The question is which biaxial strain in the (10-10) plane gives Ti7NbC4 (R3m) a volume per atom of 13.471 Å³, within a tolerance of 0.030 Å³. Each step is a calculation with PET-MAD-S 1.6, carried out in UPET. Because runs can only be performed at -2.4, -1.2, 0, +1.2 and +2.4 %, the question comes down to choosing among these settings.

To begin with, a run at 0 % gives 13.376 Å³.

It is known that stretching a crystal usually gives it more volume. Since the value found so far is too low, the search shifts accordingly to +2.4 %, where the result is 13.732 Å³.

On a linear estimate, the target lies at about +0.6 %. The nearest setting that can be used is +1.2 %, and it gives 13.530 Å³.

The search closes without a match. The target of 13.471 Å³ lies between the results for 0 % and +1.2 %, two adjacent settings, but both miss by more than the tolerance allows. Of the pair, +1.2 % comes nearest with 13.530 Å³. Interpolating linearly between them puts the target at about +0.7 %.